Dependence of the work function of AlCo (CsCl type) on thickness of a film with (110) faces

At which thickness of a film with (110) faces does the work function of AlCo (CsCl type) come to 4.861 eV, within 0.003 eV? We answer this with PBE calculations in the unnamed code. Calculations are available only at 4, 6, 8 and 10 Å.

The calculation at 6 Å, the starting point, gives 4.809 eV. The value is too low. One run cannot indicate the direction, so we add a second run at 10 Å, which gives 4.861 eV. This result lies within the tolerance, which ends the search after two runs.